**Search over share of P replaced by Sb for a given density of AsP (R3m)**

For AsP (R3m), the density depends on the share of P replaced by Sb. Runs with PBEsol in VASP find the share of P replaced by Sb that gives 5.531 g/cm³, within 0.090 g/cm³. The available settings are 0, 25, 50, 75 and 100 %. No other setting can be run.

Start at 75 %. The run gives 6.044 g/cm³.

Too high. With one run, the way to go is unclear. The second run, at 50 %, gives 5.545 g/cm³.

This is close enough. The search stops.